Going through crystals of space group R-3m that contain selenium to hit a chosen formation energy

Here we have 12 crystals of space group R-3m that contain selenium, and we want the one whose formation energy is −0.3400 eV/atom, within 0.0700 eV/atom. We'll compute formation energy candidate by candidate with r2SCAN+rVV10 in VASP. The table below collects the volume per atom of the candidates, as found in earlier calculations.

```
candidate,volume per atom (Å³)
Sb2Te2Se,31.037
As2Te2Se,26.719
Bi2Se3,29.060
Cd2TeSe,25.204
Bi2Te2Se,33.094
NaTlSe2,24.943
LiInSe2,21.355
AlSiSe,23.387
Sc2Se3,24.250
LiYSe2,22.848
Sc2Te2Se,27.604
GePb3Se4,30.013
```

Earlier results for crystals of space group R-3m that contain selenium show that those with a larger volume per atom mostly have a higher formation energy. We can use that to guide the choice. Our first calculation is for Bi2Se3, and it gives −0.4441 eV/atom. Too low. Next is GePb3Se4, whose volume per atom is larger at 30.013 Å³, and it gives −0.3758 eV/atom. So the search stops here: this crystal is the one, found after two runs.